At which pressure would the lattice parameter a of Y2O3 (Ia-3) come to 10.518 Å, within 0.010 Å? This was determined by SevenNet-0 calculations in SevenNet. The set of settings at which runs could be made was restricted to 0, 4, 8 and 12 GPa.

The first run, at 0 GPa, gave 10.703 Å. The run left the value too high. As pressure usually shortens the lattice parameters, the setting was moved to 4 GPa, and the result was 10.605 Å.

A straight line through the last two runs reached the target at about 7.6 GPa. The nearest setting available was 8 GPa, which gave 10.518 Å. This met the tolerance, and no further runs were needed. In total, three runs were made.

The table below lists every run described above, in the order in which it was carried out.

| pressure (GPa) | a (Å) |
|---|---|
| 0 | 10.703 |
| 4 | 10.605 |
| 8 | 10.518 |